Searching crystals of three elements for a given volume per atom

The search covers 14 crystals of three elements. Target: a volume per atom of 11.38 Å³, within 0.90 Å³. Each candidate is calculated in turn, with PET-MAD-S 1.6+D3(BJ) in UPET 0.3.1. Each candidate's mean atomic mass is listed below. No calculation is needed for it.

```
candidate,structure,mean atomic mass (u)
GaIn3As4,P-43m,89.2
Ta3NbO10,Pm,56.8
Cd5Te4Se,I-4,115.1
Ga4AsP3,Pm,55.8
Nb2Br5Cl3,Cm,69.2
SnSeS,P-3m1,76.6
Rb2SnCl6,Fm-3m,55.8
MgCdTe2,I-42d,98.0
ScB7N8,Cm,14.5
CdHgS2,P-4m2,94.3
Cs2GeH6,Fm-3m,38.3
Zn2CdS3,Imm2,56.6
Sr2SO,R-3m,55.8
Hf3TiSe8,C2/m,101.3
```

For crystals of three elements, mean atomic mass and volume per atom tend to rise together. Earlier results show a higher mean atomic mass mostly paired with a larger volume per atom. This steers the choice. The search starts with Zn2CdS3. The result is 20.98 Å³. The result is too high. Next is ScB7N8, with a lower mean atomic mass (14.5 u). It gives 9.37 Å³. That is too low. The next candidate has a higher mean atomic mass: Cs2GeH6, at 38.3 u. It gives 17.51 Å³. The search is complete, with three runs made in total. It did not find the wanted crystal. Its mean atomic mass should be between 14.5 u and 38.3 u, judging by the results and the search rule. The untried candidates all lie outside that range. ScB7N8's result of 9.37 Å³ was the closest.